Mo (bcc): setting the volume per atom by pressure

This entry tracks a search over pressure for Mo (bcc). The target is a volume per atom of 14.84 Å³ within 0.04 Å³, and each run uses MEAM in LAMMPS 22 Jul 2025. We can run at 0, 5, 10 and 15 GPa, with nothing in between.

First run at 0 GPa: 15.58 Å³.

Result too high at this point. It is known that pressure lowers the volume per atom. Following that, 10 GPa was tried and gave 15.05 Å³.

Drawing a straight line through the two latest results puts the target at about 14.0 GPa, so 15 GPa is used as the nearest available setting. Result: 14.82 Å³.

This meets the tolerance. Search finished.